## Search over biaxial strain in the (100) plane for the target density of Li3PO4 (Pmn2_1)

This entry tracks a search for the biaxial strain in the (100) plane that brings the density of Li3PO4 (Pmn2_1) to 2.464 g/cm³, within 0.005 g/cm³, using PBE calculations in VASP. Calculations are available only at the following settings: -1.5, -0.75, 0, +0.75 and +1.5 %.

At 0 %, the starting point, the result is 2.421 g/cm³. The value so far is too low. Since stretching a crystal usually lowers its density, the next setting to try is -1.5 %, which gives 2.466 g/cm³. This is within the tolerance of the target, so the search stops here after two runs.